Among 11 crystals that contain cadmium, the task is to find one with a Grüneisen parameter of 0.72, within 0.05. The Grüneisen parameter is calculated with PBEsol in VASP 6.6.1, one candidate at a time.

For each candidate, the shear modulus has been calculated before. These values are collected in the table below.

| candidate | structure | shear modulus (GPa) |
|---|---|---|
| ZnCdTe2 | P-4m2 | 18.1 |
| Sc2ZnCd | Heusler | 39.9 |
| Ti2Cd | I4/mmm | 37.2 |
| Mg3CdTe4 | Cm | 11.6 |
| ScCd | CsCl type | 36.5 |
| ZnCdTeSe | Pmm2 | 19.0 |
| CdHgTeSe | Pmm2 | 14.0 |
| Y2CdHg | P4/mmm | 27.9 |
| ZnCdSe2 | Cm | 19.9 |
| Ca3CdO4 | Pm-3m | 73.5 |
| Cd3Te2S | I-4m2 | 14.7 |

Earlier results for crystals that contain cadmium show that those with a higher shear modulus mostly have a larger Grüneisen parameter. This guides the choice of candidates.

1. A first calculation for Y2CdHg gives a Grüneisen parameter of 1.64.
2. That is too high. A candidate with a lower shear modulus is needed, so Mg3CdTe4 (11.6 GPa) comes next and gives 0.26.
3. From the last two results, a straight line reaches the target at a shear modulus of roughly 17.0 GPa. The remaining candidate closest to this is ZnCdTe2, at 18.1 GPa, and it gives 0.73.

This crystal meets the requirement, and the search ends here.